The task is to find a crystal with a minimum direct gap of 1.48 eV, within 0.10 eV, among 10 crystals of space group R-3m. Each candidate is calculated separately with LDA in VASP 6.6.1. Before these calculations, the structures were relaxed with PBE.

We know the mean atomic mass of all candidates beforehand. It is given in the table.

```
candidate  mean atomic mass (u)
ScAlN2                    24.99
ScGaN2                    35.67
ScInN2                    46.95
ZrRuN2                    55.08
SrCaO2                    39.92
NaYO2                     35.97
Pb2SeS                   131.36
CsTe2O6                   53.79
SiC                       20.05
Sc3InN4                   38.21
```

Among crystals of space group R-3m, a higher mean atomic mass has in earlier results mostly gone together with a smaller minimum direct gap. The search draws on this tendency.

1. A first calculation for NaYO2 gives a minimum direct gap of 4.11 eV.
2. Since the value is too high, the next candidate should have a higher mean atomic mass. For Pb2SeS (131.36 u), the result is 0.29 eV.
3. The value lies below the target. A lower mean atomic mass is called for, and ZrRuN2, at 55.08 u, gives 0.62 eV.
4. Too low a result points to a crystal with a lower mean atomic mass. The choice is Sc3InN4, with 38.21 u. It yields 1.54 eV.

The tolerance is satisfied. The search ends with this crystal.